Determination of the biaxial strain in the (001) plane at which TiN (rock salt) attains a given in-plane stress

Calculations with MEAM in LAMMPS are used to determine the biaxial strain in the (001) plane at which the in-plane stress of TiN (rock salt) equals 9.2 GPa, within 1.0 GPa. Calculations can be carried out at the following settings only: -2, -1, +1 and +2 %.

A first run is made at +2 %, and a value of 12.5 GPa is obtained. The next setting is fixed by the observation that more stretching needs more tensile stress. As the present value is too high, the run is made at −1 %. It gives −7.4 GPa.

The target is bracketed by the runs at −1 % and +2 %. At +1 %, which lies in between, a value of 6.6 GPa is obtained. Between +1 % and +2 %, which are neighbours among the available settings, the result passes through 9.2 GPa. Neither value is within the tolerance, however. The setting +1 % comes closest, giving 6.6 GPa. If a straight line is drawn between the two results, the target is met at about +1.4 %.